Finding the strain along [111] under uniaxial stress that gives Ba2TaBiO6 (Fm-3m) a chosen band gap

We ask at which strain along [111] under uniaxial stress the band gap of Ba2TaBiO6 (Fm-3m) reaches 2.44 eV, within 0.01 eV, and answer with AM05 calculations in Quantum ESPRESSO 7.5. Here the calculation accepts only a few settings, namely 0, +1, +2 and +3 %.

The first run, at 0 %, gives 2.57 eV.
Our first choice is the setting at one end of the range, and the result is too high. Only one side is left to search. We continue with +1 %, which gives 2.50 eV.
If we draw a straight line through the last two results, it hits the target near +1.9 %. At +2 %, the nearest setting, we obtain 2.44 eV.
This result meets the target within the tolerance, and the search ends.